**Strain normal to the plane of BaTaO3 (cubic perovskite) as a function of biaxial strain in the (111) plane**

Problem: find the biaxial strain in the (111) plane at which the strain normal to the plane of BaTaO3 (cubic perovskite) reaches -1.449 % within 0.200 %. The strain normal to the plane is calculated with r2SCAN+rVV10 in VASP 6.6.1. Only the settings -2, -1, +1 and +2 % can be computed.

Starting at -1 %, the result is 0.971 %. It is known that a crystal that is stretched in a plane usually gets thinner across it. With the present value too high, the next run uses +1 % and gives -0.936 %.

From the last two runs a linear estimate gives about +1.5 %, so the next run is at +2 %, the nearest setting to it. It returns -1.806 %. Between the neighbouring settings +1 % and +2 % the result passes -1.449 %, yet both results lie outside the tolerance. The best available setting is +2 %, giving -1.806 %. A linear estimate puts the target at roughly +1.6 %.